Calculations with r2SCAN+D3(BJ) in the unnamed code locate the pressure at which the lattice parameter c of AgAsSe2 (R-3m) comes to 19.211 Å, accepting a deviation of 0.010 Å. We compute this quantity only at 0, 0.5, 1, 1.5 and 2 GPa.

A first calculation at 0 GPa gives 19.412 Å. With the current value too high, we turn to 0.5 GPa, because pressure usually shortens the lattice parameters. This run yields 19.358 Å. A straight line through the last two runs reaches the target at about 1.86 GPa. The nearest available setting, 2 GPa, gives 19.204 Å. This result lies within the tolerance, and the search ends.